Our task is to find the shear strain between [001] and [110] that brings the mean nearest-neighbour distance of LiAl3 (Cu3Au type) to 2.7782 Å, within 0.0030 Å. Each trial is a calculation with CHGNet 0.3.0, run in the chgnet package. The available settings are limited to 0, +2.25, +4.5 and +6.75 %. Other settings cannot be computed.

A first calculation at 0 % gives 2.8470 Å.

The first setting tried was the outermost one available. The value it produced was too high. Only one direction is left open. The next run uses +4.5 % and returns 2.8019 Å.

Drawing a straight line through the last two results, we expect the target near +6.9 %. We run at +6.75 %, the closest setting available, and obtain 2.7795 Å.

We are now within the tolerance, and the search is complete.

For reference, all of these runs are collected in the table that follows. They appear in the order in which they were carried out.

```
strain (%)  mean nearest-neighbour distance (Å)
0                                        2.8470
4.5                                      2.8019
6.75                                     2.7795
```